At what biaxial strain in its plane does the minimum direct gap of HfBrN (single layer) reach 3.78 eV, within 0.01 eV? We answer this with PBE0@PBE calculations in GPAW 26.7.0. All structures used here were relaxed beforehand with PBEsol. Runs are limited to 0, +1, +2 and +3 %, and no intermediate settings are available.

At 0 %, the starting point, the result is 3.98 eV.
A value that is too high at the outermost setting leaves only one direction for the search. The next run therefore used +2 %, and the value obtained was 3.78 eV.
With this, the target of 3.78 eV is met within the tolerance, and the search stops here.